The aim is to find which of 9 crystals of space group Amm2 has a longitudinal speed of sound of 4.609 km/s, within 0.070 km/s. The longitudinal speed of sound is calculated with MACE-MPA-0+D3(BJ) in MACE 0.3.16, one candidate at a time. The table below lists the mean nearest-neighbour distance of each candidate, taken from earlier calculations.

<table>
<tr><th>candidate</th><th>mean nearest-neighbour distance (Å)</th></tr>
<tr><td>In4AsP3</td><td>2.5710</td></tr>
<tr><td>CsScHf2O6</td><td>2.1137</td></tr>
<tr><td>RbScHf2O6</td><td>2.1010</td></tr>
<tr><td>Ba2TiPbO6</td><td>2.1420</td></tr>
<tr><td>Sr2HfTiO6</td><td>2.0831</td></tr>
<tr><td>MgSiAs2O8</td><td>1.7380</td></tr>
<tr><td>HfTiPb2O6</td><td>2.0559</td></tr>
<tr><td>KScHf2O6</td><td>2.0933</td></tr>
<tr><td>MgSiP2O8</td><td>1.5946</td></tr>
</table>

The choice is guided by earlier results for crystals of space group Amm2, in which a larger mean nearest-neighbour distance was mostly accompanied by a lower longitudinal speed of sound.

The calculation for MgSiAs2O8, the first candidate, gives 5.533 km/s. The value exceeds the target. The next choice is HfTiPb2O6, which has a larger mean nearest-neighbour distance of 2.0559 Å, and the calculation gives 4.634 km/s. This crystal meets the target of 4.609 km/s within the tolerance, and the search ends after two runs.